### Matching a wanted change in volume per atom across point defects in crystals that contain sulfur

Sought among 11 point defects in crystals that contain sulfur: a change in volume per atom of -3.746 %, within 0.200 %. Candidates are calculated one at a time with PBE+D3(BJ) in GPAW.

The distance to the site's neighbours of the candidates, from earlier calculations:

```
candidate   crystal structure                                         defect  mean distance to neighbours (Å)
NbSnS4                  P-3m1                     Ga-doped, cell of 24 atoms                             2.45
HfNbS4                   P2/m                      V-doped, cell of 24 atoms                             2.44
Ga8Te3Se4S               P3m1                     Al-doped, cell of 48 atoms                             2.40
VMoSe2S2                 P3m1                     Sb-doped, cell of 24 atoms                             2.78
TaNbSe2S2               P-6m2                     Sc-doped, cell of 24 atoms                             2.55
ZrSnSe3S                 P3m1                     Cl-doped, cell of 24 atoms                             2.70
MoSeS                   P-3m1  25% N, −3% biaxial strain in the (0001) plane                             2.04
MoS2                 P6_3/mmc                     Bi-doped, cell of 24 atoms                             2.87
Hf2TiSe3S3               P3m1                                       16.7% As                             2.58
Mo4Se7S                  P3m1                     As-doped, cell of 36 atoms                             2.53
NbWS4                   P-6m2                     Bi-doped, cell of 24 atoms                             3.03
```

For point defects in crystals that contain sulfur, earlier results link a larger distance to the site's neighbours mostly to a larger change in volume per atom. The choice of candidates follows this.

1. Hf2TiSe3S3 with 16.7% As first. Its change in volume per atom comes out as 0.091 %.
2. Above the target, so a smaller distance to the site's neighbours is tried next. MoSeS with 25% N, at 2.04 Å, gives -3.853 %.

Match found after two runs: this crystal meets -3.746 % within tolerance.